Adjustment of the volume per atom of Ga3PN2 (P3m1) by variation of the biaxial strain in the (0001) plane

The question is at which biaxial strain in the (0001) plane the volume per atom of Ga3PN2 (P3m1) reaches 13.73 Å³, within 0.03 Å³. It is answered by PBEsol calculations in Quantum ESPRESSO. Runs may be carried out at -3, -2, -1 and 0 %, and at no other settings.

At 0 %, a value of 13.96 Å³ is found in the first run. Because stretching a crystal usually gives it more volume, a value that is too high indicates on which side the next setting should lie. The setting -2 % was taken and yielded 13.55 Å³. The linear estimate from the last two runs is about -1.1 %. At -1 %, the closest setting available, 13.75 Å³ is obtained. With this, the target of 13.73 Å³ is met within the tolerance, and the search is ended.